The goal is an elastic constant C44 of 67.3 GPa, within 5.0 GPa, and the candidates are 9 crystals of space group P4/mmm that contain nitrogen. Calculations with PBE in VASP 6.6.1 are done for one candidate at a time. From earlier calculations, the formation energy is already known for each candidate. The values are as follows.

```
candidate  formation energy (eV/atom)
Nb2SiN                         -0.165
Li2PbAsN                       -0.038
Hf2CN                          -1.449
HfVCN                          -0.916
TiTaCN                         -1.073
Zr2CN                          -1.391
YSc2InN4                       -1.239
Ti2CN                          -1.350
HfTiN2                         -1.723
```

Since earlier results for crystals of space group P4/mmm that contain nitrogen mostly pair a higher formation energy with a lower elastic constant C44, the formation energy of each candidate serves as a guide to its elastic constant C44. First, Zr2CN is calculated, giving 160.1 GPa. This is too high, so the next candidate has a higher formation energy: Nb2SiN, whose formation energy is -0.165 eV/atom. It gives 65.0 GPa. The search ends with Nb2SiN, whose value of 65.0 GPa meets the target after two runs.